The question addressed here is at which biaxial strain in the (100) plane the strain normal to the plane of NaCdSb (Pnma) reaches -0.66 %, within 0.20 %, and it is answered by r2SCAN calculations in the unnamed plane-wave code. Calculations are available only at -2.4, -1.2, +1.2 and +2.4 %, so the answer can be given only in terms of these settings.

At -1.2 %, the initial run produces 0.80 %.

The present value is too high. Given that a crystal that is stretched in a plane usually gets thinner across it, the appropriate step is towards +1.2 %, and the run at that setting returned -0.76 %.

The search concludes at +1.2 % with a value of -0.76 %, meeting the target of -0.66 % after two runs.

If one interpolates between the runs, exactly -0.66 % is expected at about +1.05 %.